Searching crystals of four elements for a target effective hole mass

We search 14 crystals of four elements for an effective hole mass of 1.29 mₑ within 0.09 mₑ, calculating each candidate separately with rSCAN in GPAW. The following table lists the band gap for each candidate, taken from earlier calculations.

```
candidate,structure,band gap (eV)
Al6SbAs2P3,P3m1,0.674
YInSi2O7,C2,4.396
AlInAsP,Pmm2,1.490
AlGa2SbAs2,I-4m2,0.725
NaAgIBr,R3m,2.505
AlGaAsP,Pmm2,1.600
LuYSi2O7,C2,5.368
ScAl2GaN4,P3m1,3.423
ZrAl2PbO6,I-42m,2.211
ZnGaInTe4,I-4,1.399
YAl2GaN4,P3m1,2.660
BaZrAl2O6,I-42m,3.425
ZnGa2SiAs4,I-42m,1.250
Al2GaInN4,P3m1,1.716
```

In earlier results, crystals of four elements whose band gap is larger mostly show an effective hole mass that is larger. The choice of candidates relies on this.

1. We start with LuYSi2O7, whose effective hole mass comes out as 2.60 mₑ.
2. To bring the value down, the next candidate is ScAl2GaN4, with a smaller band gap of 3.423 eV. It gives 0.75 mₑ.
3. A linear estimate from the last two results places the target near a band gap of 3.991 eV. The closest remaining candidate is YInSi2O7, at 4.396 eV, which yields 2.48 mₑ.
4. The last two results, joined by a straight line, point to a band gap of about 3.727 eV. Of the candidates left, BaZrAl2O6 lies closest with 3.425 eV. It gives 1.03 mₑ.

The search ends without a match. The results so far and the rule that guides the search indicate that the wanted crystal should have a band gap between 3.425 eV and 4.396 eV, but no untried candidate falls in that range. The closest result is that of BaZrAl2O6, at 1.03 mₑ.